### Finding the biaxial strain in the (0001) plane at which Ag3AuI4 (P3m1) reaches the wanted minimum direct gap

My goal was a minimum direct gap of 2.549 eV for Ag3AuI4 (P3m1), within 0.006 eV, by adjusting the biaxial strain in the (0001) plane. I did the calculations in GPAW at the PBE0@PBE level. The structures themselves come from an earlier relaxation with PBE+D3(BJ). I can't choose the setting freely. The runs can be done at -1.5, -1, -0.5 and 0 % and at no other values.

My first run, at 0 %, gave 2.593 eV. The value from my first run was too high, and that run had used the last setting available in that direction. That left one side only, so I tried −0.5 % and got 2.567 eV. A straight line through the last two runs reaches the target at about −0.85 %. The nearest setting I could use was −1 %, and it gave 2.537 eV. I could not find a setting within the tolerance. The target, 2.549 eV, lies between what I got for −1 % and for −0.5 %, which are next to each other in the list. −1 % is closer, with 2.537 eV, and linear interpolation suggests the target would be reached near −0.80 %.